The elastic constant C12 of crystals that contain beryllium: looking for a match

Which of 9 crystals that contain beryllium has an elastic constant C12 of 82 GPa, within 4 GPa? We calculate the elastic constant C12 with r2SCAN in the unnamed code, one candidate at a time. Earlier calculations give us a starting point: the volume per atom of each candidate, shown in the table below.

```
candidate	structure	volume per atom (Å³)
ZnBe3Te2S2	R3m	19.773
ZnBeTeSe	P3m1	22.672
ZnBe3SeS3	R3m	16.407
MgBe3	P-6m2	11.615
BeCd2Se2S	I-4m2	23.444
BeSO4	I-4	11.633
BePd	CsCl type	11.127
Be2CdHgS4	P3m1	19.677
BeSeO4	I-4	12.863
```

Earlier results for crystals that contain beryllium show that those with a larger volume per atom mostly have a lower elastic constant C12. We use this to guide the choice among the candidates.

Our first calculation is for BeSO4, with a result of -22 GPa.

We are too low, which points to a crystal with a smaller volume per atom. With 11.127 Å³, BePd fits, and it gives 154 GPa.

We are too high, which points to a crystal with a larger volume per atom. With 11.615 Å³, MgBe3 fits, and it gives 52 GPa.

Here the search stops. If we follow the rule that guided it and take the results so far into account, the wanted crystal should have a volume per atom no lower than 11.127 Å³ and no higher than 11.615 Å³. No untried candidate lies in that interval. Our closest result was for MgBe3, which gave 52 GPa.